The question was which of these 9 films with (10-10) faces reaches an ionisation energy of 4.82 eV, give or take 0.10 eV. I worked through them one by one with HSE06@PBE in GPAW. The structures themselves come from an earlier relaxation with PBE.

I already had the band gap of every candidate from previous calculations, listed below.

| candidate | crystal structure | film | band gap (eV) |
|---|---|---|---|
| BaLiBi(10-10) | P-62m | 7.3 Å | 0.855 |
| Si5PbC6(10-10) | P31m | 14.4 Å | 2.388 |
| K2PtF6(10-10) | P-3m1 | 15.3 Å | 4.589 |
| AlAuO2(10-10) | P6_3/mmc | 12.7 Å | 1.162 |
| AlAs(10-10) | wurtzite | 3.5 Å | 3.111 |
| Li4Cl3F(10-10) | – | 14 Å, F at the surface | 6.988 |
| Al5GaN6(10-10) | P31m | 4.7 Å | 3.109 |
| Rb2SnF6(10-10) | P-3m1 | 16.1 Å | 7.558 |
| SiGe(10-10) | R-3m | 4.6 Å, H-capped | 2.781 |

I chose with one rule in mind: for films with (10-10) faces, earlier results show the band gap and the ionisation energy mostly rise together, so a larger band gap points to a higher ionisation energy. I started with Li4Cl3F(10-10), whose ionisation energy came out at 8.07 eV. The result exceeded the target, and a candidate with a smaller band gap was chosen, SiGe(10-10) at 2.781 eV. This gave 5.52 eV. Following a straight line through the last two results, the target lies at a band gap of about 1.626 eV. The nearest crystal left is AlAuO2(10-10) (1.162 eV), and its result was 5.38 eV. That was too high. I tried BaLiBi(10-10) next, with a band gap of 0.855 eV, which is smaller, and found 3.05 eV. I've now made four runs in total and found no crystal that fits. Given the rule I followed in choosing candidates, the results point to a band gap somewhere from 0.855 eV to 1.162 eV, yet no remaining candidate sits in that interval. AlAuO2(10-10) came nearest, with 5.38 eV.